Which of 12 crystals of space group Cm has a maximum zone-centre phonon frequency without LO shift of 1075.4 cm⁻¹, within 20.0 cm⁻¹? To answer this, the maximum zone-centre phonon frequency without LO shift is calculated for one candidate at a time with MACE-MPA-0 in MACE.

Values of the mean nearest-neighbour distance, taken from earlier calculations, are shown for every candidate in the table.

| candidate | mean nearest-neighbour distance (Å) |
|---|---|
| ZnHg2Se2S | 2.4867 |
| YSc2Ga3N6 | 2.0457 |
| CaZrO3 | 2.1149 |
| TaNb2VC2 | 2.1259 |
| YAl2GaN4 | 1.9539 |
| GaIn3P4 | 2.4896 |
| Li2GeSe3 | 2.3832 |
| LuY3Si6N8O6 | 1.8005 |
| In3SbAsP | 2.6417 |
| Mg3Al2SnO8 | 1.9419 |
| CuSn5O6 | 2.1258 |
| B3AsP2 | 1.9929 |

For crystals of space group Cm, earlier results indicate that the maximum zone-centre phonon frequency without LO shift is mostly lower where the mean nearest-neighbour distance is larger. This trend guides the choice. First in line is Li2GeSe3. Its calculated maximum zone-centre phonon frequency without LO shift is 450.7 cm⁻¹. This is too low, so a crystal with a smaller mean nearest-neighbour distance comes next: LuY3Si6N8O6, whose mean nearest-neighbour distance is 1.8005 Å. It gives 1070.5 cm⁻¹. In total two runs were needed to find the crystal that was looked for.